## Screening of crystals that contain carbon for a prescribed mean nearest-neighbour distance

The question is which of 12 crystals that contain carbon has a mean nearest-neighbour distance equal to 2.093 Å to within 0.020 Å. Candidates are calculated one after another with SevenNet-l3i5, using SevenNet 0.13.0. The mean atomic mass of each candidate is already known and is listed below.

| candidate | mean atomic mass (u) |
|---|---|
| NbSi2C3 (Imm2) | 30.9 |
| ZrVC2 (P4/mmm) | 41.5 |
| Zr6B5C (C2/m) | 51.1 |
| TiVC2 (Fd-3m) | 30.7 |
| Ti2SiC (R-3m) | 34.0 |
| SrAg4CS (P-6m2) | 80.5 |
| Zr2Al3C4 (P6_3/mmc) | 34.6 |
| TiTa3C4 (Cmmm) | 79.8 |
| MnCO3 (R-3c) | 23.0 |
| Nb2WCN2 (Cm) | 68.3 |
| HfTaAl3C4 (P-6m2) | 54.3 |
| CdCS3 (R-3c) | 44.1 |

The choice is guided by earlier results for crystals that contain carbon: in these, the mean nearest-neighbour distance is mostly larger where the mean atomic mass is higher.

The first candidate is CdCS3. Its mean nearest-neighbour distance is 1.924 Å. Below target. Selecting a higher mean atomic mass: HfTaAl3C4, mean atomic mass 54.3 u, result 2.083 Å. This crystal meets the criterion, which concludes the search.